For 12 crystals that contain phosphorus, the task is to find one whose elastic constant C11 equals 45.1 GPa within 9.0 GPa, by calculating the elastic constant C11 of single candidates in VASP 6.6.1 with r2SCAN.

For each candidate, the mean nearest-neighbour distance has been obtained in earlier calculations. These values are listed here.

```
candidate  structure  mean nearest-neighbour distance (Å)
PtP2            Pa-3                               2.2522
Ga3As2P        I-4m2                               2.4131
GaIn2As2P      I-4m2                               2.5201
CdSnP2         I-42d                               2.5365
CuPN2          I-42d                               1.7571
Ca4P2O        I4/mmm                               2.5291
AlGa2P3         P3m1                               2.3611
Ga4PN3         P-43m                               2.0359
KMg4As2P      P4/mmm                               2.7527
K5Sr2P3       I4/mmm                               3.2948
AlBP2            R3m                               2.0832
Al4AsP3        I-42m                               2.3800
```

The choice of candidates is guided by earlier results for crystals that contain phosphorus, in which a larger mean nearest-neighbour distance mostly goes with a lower elastic constant C11. The search begins with GaIn2As2P, giving 119.6 GPa. As the last result is too high, KMg4As2P, with a larger mean nearest-neighbour distance (2.7527 Å), was calculated next and gave 93.4 GPa. A linear estimate from the last two points places the target near a mean nearest-neighbour distance of 3.1815 Å. The closest remaining candidate is K5Sr2P3, at 3.2948 Å, which yielded 41.3 GPa. The value falls within the tolerance, so the search was stopped at this crystal.